At which share of Li replaced by Na does the volume per atom of LiNbO3 (R3c) come to 11.65 Å³, within 0.07 Å³? To answer this, PBEsol calculations are run in VASP 6.6.1 at several settings. Only the settings 0, 25, 50, 75 and 100 % can be computed.

The first run, at 0 %, gives 10.51 Å³.

The first run used the setting at one end of the available range, and its result was too low. Only settings on one side of it remain, so the next run uses 50 %, which gives 11.34 Å³.

A straight line through the last two runs reaches the target at about 69 %. The nearest available setting is 75 %, which gives 11.66 Å³.

This value matches 11.65 Å³ within the tolerance, which ends the search.